At which strain along [0001] under uniaxial stress does the electronic permittivity of ScInN2 (R-3m) reach 9.20, give or take 0.01? Calculations with PBE in the unnamed plane-wave code can answer that. Results can be obtained for -1.5, 0, +1.5 and +3 % and nothing in between.

The first run, at 0 %, gives 9.25. It is too high so far, but one run alone cannot tell us which way to move. A second run at +1.5 % gives 9.33. Drawing a straight line through the last two results puts the target near -0.9 %. We take -1.5 %, the closest setting on offer, and get 9.20. This meets the target of 9.20 within the tolerance, so no further runs are needed. In all, the search took three runs.